### Dependence of the volume per atom of InGaZnO4 (R3m) on pressure

Calculations with PET-OMAD-S in UPET are used to determine the pressure at which InGaZnO4 (R3m) has a volume per atom of 11.353 Å³, within 0.030 Å³. Calculations are available only at 0, 2.5, 5 and 10 GPa, so the question can be answered only for these settings.

The search begins at 0 GPa, where the result is 11.697 Å³. It is known that pressure lowers the volume per atom. With the current value too high, the search therefore continues at 2.5 GPa, where the result is 11.528 Å³.

A straight line through the last two runs reaches the target at about 5.1 GPa. The nearest available setting is 5 GPa, which gives 11.371 Å³. The result is close enough to the target value of 11.353 Å³, so the search ends after three runs.